Among 9 crystals that contain gadolinium, we search for one with a maximum atomic spin moment of 6.927 μB, within 0.007 μB. Candidates are calculated one at a time with PBE in the unnamed code. Each candidate's mean nearest-neighbour distance, as obtained in earlier calculations, is given in the table.

```
candidate  structure  mean nearest-neighbour distance (Å)
GdGa3O6         C2/m                                 1.92
GdMnO3          R-3c                                 2.05
GdYP2           R-3m                                 2.85
GdAgHgPt       F-43m                                 3.02
Gd2AlGaO6        R-3                                 2.00
NdGdV2O6      P4/mmm                                 2.08
GdZnHgPt       F-43m                                 2.99
LaGdV2O8       I-4m2                                 1.84
Gd2O3           R-3c                                 2.29
```

Among crystals that contain gadolinium, a larger mean nearest-neighbour distance has mostly gone with a larger maximum atomic spin moment in earlier results. The search uses this as a guide.

First, NdGdV2O6 is calculated: 6.710 μB.

The result is too low. Next is GdAgHgPt, whose mean nearest-neighbour distance is larger (3.02 Å), giving 6.959 μB.

A straight line through the last two points meets the target at a mean nearest-neighbour distance of about 2.90 Å, so GdYP2 (2.85 Å) is next. It gives 6.927 μB.

The target of 6.927 μB is met by GdYP2, at 6.927 μB, after three runs.